## Crystals with the zinc-blende structure selected by their band gap

The aim is to find, among 11 crystals with the zinc-blende structure, a crystal with a band gap of 0.953 eV, allowing 0.100 eV. Calculations with SCAN in GPAW are done for one candidate after another. All calculations start from crystal structures that were first relaxed with r2SCAN.

The table below lists the mean atomic mass of each candidate, which is already known.

```json
[
  {"candidate": "TaGe", "mean atomic mass (u)": 127},
  {"candidate": "CdTe", "mean atomic mass (u)": 120},
  {"candidate": "AlAs", "mean atomic mass (u)": 51},
  {"candidate": "BeS", "mean atomic mass (u)": 21},
  {"candidate": "ZnS", "mean atomic mass (u)": 49},
  {"candidate": "PdSb", "mean atomic mass (u)": 114},
  {"candidate": "GeSn", "mean atomic mass (u)": 96},
  {"candidate": "NbN", "mean atomic mass (u)": 53},
  {"candidate": "SiSn", "mean atomic mass (u)": 73},
  {"candidate": "SnC", "mean atomic mass (u)": 65},
  {"candidate": "SiGe", "mean atomic mass (u)": 50}
]
```

The choice of candidates is guided by earlier results for crystals with the zinc-blende structure, in which a higher mean atomic mass usually came with a smaller band gap. A first calculation on GeSn yields 0.000 eV. As the value is too low, the next candidate should have a lower mean atomic mass. For SnC, with 65 u, the calculation gives 0.886 eV. This crystal is therefore the one being looked for, and the search stops.